# Share of As replaced by N as a means of adjusting the Young's modulus of BAs (zinc blende)

Calculations with PBEsol in VASP were used to find the share of As replaced by N at which BAs (zinc blende) has a Young's modulus of 294.2 GPa, within 20.0 GPa. No setting other than 0, 25, 50, 75 and 100 % is accessible to the calculations.

The initial run at 100 % resulted in 873.4 GPa. The search began at an extreme setting. That run gave a value above the target. All remaining candidates therefore lie on one side. The next run, at 75 %, gives 549.4 GPa. From the last two runs, a linear estimate puts the target at about 55 %. The run at the nearest setting, 50 %, yielded 408.9 GPa. A linear estimate from the last two runs places the target near 30 %. We used the nearest available setting, 25 %, and obtained 344.2 GPa. The last two runs define a straight line that meets the target at roughly 6 %. The nearest setting we could use was 0 %, and it gave 294.3 GPa. This lies within the tolerance of the target value. No further runs are needed.